### A wanted minimum direct gap sought among crystals that contain carbon

Calculations with HSEsol in VASP 6.6.1 are made for one candidate at a time, to find which of 12 crystals that contain carbon has a minimum direct gap of 4.21 eV within 0.20 eV. The crystal structures had been relaxed beforehand with r2SCAN. Known values of the mean atomic mass are given for all candidates in the following table.

```
candidate         mean atomic mass (u)
GeC3O8 (C2)                      19.72
HfSi2C3 (P3m1)                   45.12
SiC (R3m)                        20.05
ZrSi2C3 (P3m1)                   30.57
GeC (P6_3mc)                     42.32
HfSi2C3 (Cmc2_1)                 45.12
MgSc2C2 (P-6m2)                  27.65
TiSiC2 (P3m1)                    24.99
Al3Ga5C6 (Pm)                    35.83
SrLi4CS (P-6m2)                  22.78
GeC (wurtzite)                   42.32
CaCN2 (R-3m)                     20.03
```

It is known from earlier results for crystals that contain carbon that the minimum direct gap is mostly smaller when the mean atomic mass is higher. The search is directed accordingly. As the first candidate, HfSi2C3 (Cmc2_1) is calculated, and its minimum direct gap comes out as 0.89 eV. This is too low, so a crystal with a lower mean atomic mass is taken next: MgSc2C2, with 27.65 u. It gives 0.69 eV. The result for MgSc2C2 moved away from the target, against the rule of thumb, so the mean atomic mass is not all that counts. The search is continued. As the value is too low, GeC3O8 is calculated next, its mean atomic mass being lower at 19.72 u. The result is 6.44 eV. With a straight line through the last two results, the target is placed at a mean atomic mass of about 22.80 u. Of the candidates left, SrLi4CS is nearest, at 22.78 u, and the result is 1.63 eV. A mean atomic mass of about 21.14 u is estimated for the target by a straight line through the last two points. SiC, with 20.05 u, comes nearest and yields 4.16 eV. The target is met by this crystal, so no further candidates are examined.